Searching over pressure for a target volume per atom in Al (fcc)

At which pressure does the volume per atom of Al (fcc) come to 15.81 Å³, within 0.09 Å³? I answered this with PBEsol calculations in the unnamed code. The settings are limited to -2, -1, 0, 0.9, 2.1, 4.5, 9, 15, 22.5 and 30 GPa, so any run has to use one of them.

The search began at 0 GPa, with a result of 16.17 Å³. The current value is too high. Pressure lowers the volume per atom, so I chose 4.5 GPa as the next setting. It gave 15.39 Å³. The last two runs put the target at about 2.08 GPa on a straight line. At 2.1 GPa, the nearest available setting, I got 15.78 Å³. Since this lies within the tolerance, no further runs were needed. The search took three runs in total.